## Finding the biaxial strain in the (001) plane that gives NbCr2 (cubic Laves) a chosen density

The aim here is to find the biaxial strain in the (001) plane at which the density of NbCr2 (cubic Laves) reaches 7.635 g/cm³, to within 0.010 g/cm³. This was done with calculations using SevenNet-l3i5 in SevenNet. Only a fixed set of settings was available for the calculations, namely 0, +1, +2 and +3 %, so the answer has to be one of these.

Starting at 0 % gives a value of 7.765 g/cm³. It is known that stretching a crystal usually lowers its density. As the result up to this point was too high, this pointed towards +2 %, which gave 7.656 g/cm³. Moving in the same direction but further, to +3 %, gives 7.600 g/cm³. The search found no setting within the tolerance. The results for +2 % and +3 %, which are neighbours, lie on either side of the target of 7.635 g/cm³. Of these, +2 % is closer, with 7.656 g/cm³. By linear interpolation, the target would be reached at about +2.4 %.

For reference, every run is summarised in the following table in the order it was performed.

| strain (%) | density (g/cm³) |
|---|---|
| 0 | 7.765 |
| 2 | 7.656 |
| 3 | 7.600 |